The question is which biaxial strain in the (001) plane brings the volume per atom of Si3N4 (I-43d) to 9.86 Å³, within 0.01 Å³. Calculations with PET-OMat-S+D3(BJ) in UPET 0.3.1 answer it. The available settings are limited to 0, +1, +2 and +3 %.

Starting at +2 %, the calculation gives 9.78 Å³. Current result: too low. Because stretching a crystal usually gives it more volume, the search moves to +3 %. Result: 9.86 Å³. The result lies within tolerance. Total: two runs.